# The biaxial strain in the (110) plane needed for a set density of BaZrO3 (cubic perovskite)

Search over biaxial strain in the (110) plane for BaZrO3 (cubic perovskite), target density 6.154 g/cm³ within 0.010 g/cm³, using PBE in Quantum ESPRESSO 7.5. Choice of setting is restricted to -1.2, 0, +1.2 and +2.4 %.

At 0 % the result is 6.062 g/cm³.

Value too low. Because stretching a crystal usually lowers its density, the search moves to -1.2 %. Result: 6.160 g/cm³. This lies within tolerance. No further runs are needed.